Finding the biaxial strain in the (100) plane that gives InCuPI (I2_12_12_1) the wanted in-plane stress

The aim is to locate the biaxial strain in the (100) plane for which InCuPI (I2_12_12_1) has an in-plane stress of 1.242 GPa, accurate to 0.200 GPa, and VASP calculations at the PBEsol level serve this purpose. Calculations are available only at -3, -1.5, +1.5 and +3 %, so the answer has to be drawn from these settings.

The search begins at -1.5 %, where the result is -0.812 GPa. The result so far was too low, and since more stretching needs more tensile stress, the next run used +1.5 %, which gave 0.708 GPa. Linear estimation from the two most recent results places the target near +2.6 %. The closest setting on offer is +3 %, where the result is 1.315 GPa. This lies within the tolerance, and the search ended there.